Dependence of the lattice parameter a of WTe2 (single layer) on share of Te replaced by Se

The question is at which share of Te replaced by Se the lattice parameter a of WTe2 (single layer) reaches 3.2327 Å, within 0.0060 Å. Calculations with LDA in GPAW answer it. Calculations are available only at 0, 37.5, 50, 87.5 and 100 %, so the answer must be chosen from these settings.

A first calculation at 0 % yields 3.4199 Å. The opening run, at the outermost setting, returned a value that is too high. The remaining candidates all lie on one side of it, so 50 % follows, with a result of 3.2948 Å. A linear estimate from the last two results puts the target at about 75 %, so the run is made at 87.5 %, the closest setting available, and gives 3.2484 Å.

Still short of the target, the search continues in the same direction at 100 %, which yields 3.2323 Å. This meets the target of 3.2327 Å within the tolerance, and no further runs are needed. Interpolation between the runs puts the exact value of 3.2327 Å at about 99.7 %.

All runs discussed so far are collected in the following table in chronological order.

| share replaced (%) | a (Å) |
|---|---|
| 0 | 3.4199 |
| 50 | 3.2948 |
| 87.5 | 3.2484 |
| 100 | 3.2323 |